Calculations with PBE in GPAW 26.7.0, made for one candidate at a time, are to find which of 8 crystals of space group Immm has an effective electron mass of 0.231 mₑ, within 0.005 mₑ. The structures entering these calculations are those obtained earlier by relaxation with PBEsol. From earlier calculations, the minimum direct gaps of the candidates are as follows.

| candidate | minimum direct gap (eV) |
|---|---|
| SiGe3O8 | 2.3 |
| Na5Br2Cl3 | 4.4 |
| Hf2GeSnO8 | 2.1 |
| SiGeSn2O8 | 1.5 |
| Hf3SnO8 | 2.6 |
| Si3SnO8 | 3.3 |
| Si2GeSnO8 | 2.5 |
| Ag5Br2Cl3 | 0.9 |

For crystals of space group Immm, previous results indicate that the effective electron mass is mostly larger where the minimum direct gap is larger. The search uses this to select candidates.

The search starts with Hf3SnO8, which gives 0.494 mₑ.

To bring the value down, a crystal with a smaller minimum direct gap is needed. SiGeSn2O8, with 1.5 eV, gives 0.230 mₑ.

It is thus the crystal that was looked for.